The longitudinal speed of sound of Ge3Sn3N8 (Imm2) should come to 7.706 km/s, within 0.040 km/s. The share of Ge replaced by Si that achieves this is sought with HSE06 in the unnamed plane-wave code. At 0, 33.3, 66.7 and 100 % a run is possible, and at no other setting.

Starting at 0 % yields 7.417 km/s. Run one took an extreme setting and fell short. Settings on one side are all that is left. Trying 33.3 % gives 7.720 km/s.

That is within the tolerance of the target, so the search ends. Between the runs, exactly 7.706 km/s would fall near 31.8 %.